Which of 12 crystals that contain zinc has a formation energy of −0.2462 eV/atom, within 0.0500 eV/atom? The formation energy is calculated for one candidate at a time with PBEsol in VASP. Known values of mean atomic mass for the candidates:

```
candidate      structure  mean atomic mass (u)
MgZn3O4              R3m                  35.6
NaLaZn2Ag2            Cm                  84.7
MgZnCd2TeSe3          P1                  84.9
MgZn4Se2S3           R3m                  54.0
MgZnCd4O6             Cm                  52.9
MgZn4S5              R3m                  44.6
Zn6Te5Se            P3m1                  92.4
ZnHg3TeSe2S         Amm2                 123.1
Zn3Ga3SbAs2S3         Cm                  64.4
Mg2Zn3Se2S3          R3m                  49.9
Zn3CuSiSn3P8          C2                  55.7
ZnAl6SiN8             Pm                  23.0
```

Trend from earlier results, limited to crystals that contain zinc: higher mean atomic mass, mostly higher formation energy. Candidates are picked accordingly. Starting with MgZnCd4O6 gives a formation energy of −1.3842 eV/atom. Too low. The next choice is ZnHg3TeSe2S, whose mean atomic mass is higher at 123.1 u. It yields −0.2335 eV/atom. This is the crystal that was looked for, after two runs.